# Finding the biaxial strain in the (001) plane that gives LuInAu2 (Heusler) its target strain normal to the plane

At which biaxial strain in the (001) plane does the strain normal to the plane of LuInAu2 (Heusler) hit 2.8 %, within 0.5 %? We find out by running PBE calculations in SIESTA 5.4.2. Keep in mind that the calculations can only be done at -3, -1.5, +1.5 and +3 %.

At +1.5 %, the first result is -2.3 %. So far the result is too low. We know that a crystal that is stretched in a plane usually gets thinner across it, so that points to -1.5 % as the next setting. It gives 2.5 %. The search ends here after two runs: -1.5 % gives 2.5 %, within tolerance of the target of 2.8 %.